# Finding a crystal with a target minimum direct gap among crystals of space group R-3m that contain oxygen

The task is to find, among 10 crystals of space group R-3m that contain oxygen, a crystal with a minimum direct gap of 2.52 eV within 0.05 eV. We calculate one candidate after another with SCAN, using VASP. For every candidate, the mean atomic mass is already known. The table shows these values.

```
candidate  mean atomic mass (u)
AlCuO2                       31
NaRhO2                       39
ZrHfO4                       56
GaCuO2                       41
RbBiO2                       82
InAgO2                       64
CuScO2                       35
LiRhO2                       35
Cs2O                         94
RhAgO2                       61
```

Earlier results show a trend for crystals of space group R-3m that contain oxygen. When their mean atomic mass is higher, their minimum direct gap is mostly smaller, so I let this guide the choice. The first candidate is RbBiO2, and its minimum direct gap is 1.80 eV. The value falls short of the target. We therefore try InAgO2, which has a lower mean atomic mass of 64 u, and obtain 1.47 eV. For InAgO2, the result departs from the target, which the rule of thumb does not predict. Other factors besides the mean atomic mass play a role, so we continue. Since the last value is too low, the next candidate is NaRhO2, with a lower mean atomic mass of 39 u. We obtain 2.05 eV. With the result below the target, we turn to a lower mean atomic mass. The candidate AlCuO2 has a mean atomic mass of 31 u and gives 2.84 eV. This is above the target, so we pick a crystal with a higher mean atomic mass next: CuScO2, with a mean atomic mass of 35 u. It gives 2.49 eV. That is close enough to 2.52 eV, and the search ends with this crystal.